The objective was a mean nearest-neighbour distance of 2.411 Å (tolerance 0.003 Å) for Ni4Ir4Si5Ge3 (Pm), adjusted through the share of Ni replaced by Pd. Runs were done in the unnamed code with r2SCAN. No runs could be made outside the settings 0, 25, 50, 75 and 100 %.

A first calculation at 25 % returned 2.378 Å. This was too low. With only one run, the direction was not yet known, so a second run was made at 50 %. It gave 2.402 Å.

Moving further in the same direction, a run at 100 % yielded 2.424 Å. A straight-line estimate through the last two results gave roughly 70 %. Rounded to the nearest available setting, 75 %, this yielded 2.413 Å. This satisfied the target value, 2.411 Å, within the tolerance. The search was stopped after four runs.

The runs described above are listed below in the order in which they were carried out.

| share replaced (%) | mean nearest-neighbour distance (Å) |
|---|---|
| 25 | 2.378 |
| 50 | 2.402 |
| 100 | 2.424 |
| 75 | 2.413 |